We look for the biaxial strain in the (001) plane that gives Cs2SnCl6 (Fm-3m) a mean nearest-neighbour distance of 2.7309 Å, within 0.0003 Å. Each run is an r2SCAN calculation in VASP 6.6.1. Pick the setting from this list: -1.2, 0, +1.2 and +2.4 %. Other values cannot be run.

We start at +2.4 %. The result is 2.7324 Å. The current value is too high. Because stretching a crystal usually moves its atoms apart, the next setting is +1.2 %. This run gives 2.7318 Å.

Right direction, too small a step. We continue to -1.2 %. The result is 2.7203 Å. The target lies between the results at -1.2 % and +1.2 %. So we try 0 %, which lies between them. The result is 2.7311 Å. The result is within the tolerance. The search is done.